Identifying a crystal with the required maximum lasting d-shell moment among crystals that contain manganese

The aim is to identify which of 11 crystals that contain manganese has a maximum lasting d-shell moment of 2.89 μB, within 0.08 μB. The maximum lasting d-shell moment is calculated for one candidate at a time, using PBEsol+DMFT in w2dynamics 1.1.5 on the bands of Quantum ESPRESSO 7.5. The atomic positions and cell parameters were fixed at the result of a preceding relaxation with PBEsol. The DMFT results are for the paramagnetic state at 600 K.

The following table gives the maximum instantaneous d-shell moment of each candidate, taken from previous calculations.

```
candidate	structure	max. instantaneous moment of a d shell (μB)
Mn12AlGa3	Im-3m	2.606
MnAlPt	P6_3/mmc	3.639
Mn3FeRu12	Im-3m	2.531
Mn2B	I4/mcm	1.973
RbMnP	P4/nmm	2.567
MnNi6Sn	P4/mmm	3.569
Mn4Co3Pt	P4/mmm	3.694
MnCu2	Immm	3.624
MnCo5Pt2	I4/mmm	3.540
Mn3Fe	Fm-3m	2.498
SrMnSeO6	P312	3.148
```

In earlier results for crystals that contain manganese, those with a larger maximum instantaneous d-shell moment have mostly shown a larger maximum lasting d-shell moment. The search makes use of this relation when selecting candidates. Mn3FeRu12 is taken as the first candidate. The calculated maximum lasting d-shell moment is 1.50 μB. This is too low, so a crystal with a larger maximum instantaneous d-shell moment is chosen next: SrMnSeO6, with a maximum instantaneous d-shell moment of 3.148 μB. It gives 2.94 μB. With this result the search is complete after two runs. The crystal matches 2.89 μB within the tolerance.